# Selecting a crystal from crystals that contain lithium by its band gap

The task is to find, among 13 crystals that contain lithium, a crystal with a band gap of 1.7 eV to within 0.1 eV. Each candidate is calculated in turn with LDA in VASP 6.6.1. The crystal structures used here had been relaxed beforehand with a different method, PBE. For each candidate, the mean atomic mass is already available, as shown in the following table.

\begin{tabular}{lrr}
\hline
candidate & structure & mean atomic mass (u) \\
\hline
LiTa2AgO6 & R3 & 57 \\
SrLi2Ta2S7 & I4/mmm & 57 \\
Li2TaSbO6 & R-3 & 41 \\
LiGaIr4O8 & F-43m & 70 \\
LiInTe2 & I-42d & 94 \\
Cs2LiOs2O6 & R-3 & 68 \\
LiSn2BiO6 & P4/mmm & 55 \\
LiTaO3 & R-3 & 47 \\
SrLi2Ta2Se7 & I4/mmm & 85 \\
NaLiNb2S6 & R32 & 41 \\
Rb2LiOs2O6 & R-3 & 59 \\
Li2TaNbO6 & R-3 & 38 \\
LiZr2BiO6 & P4/mmm & 49 \\
\hline
\end{tabular}

Previous results for crystals that contain lithium suggest that their band gap mostly falls as the mean atomic mass rises, being smaller where the mean atomic mass is higher. This relation guided which candidates were tried.

1. The search starts with Li2TaNbO6, for which the band gap is 2.7 eV.
2. With the result too high, the search moves to LiZr2BiO6, whose mean atomic mass of 49 u is higher, and obtains 1.7 eV.

Since this result lies within the tolerance, the crystal is the one sought, and no further candidates were needed.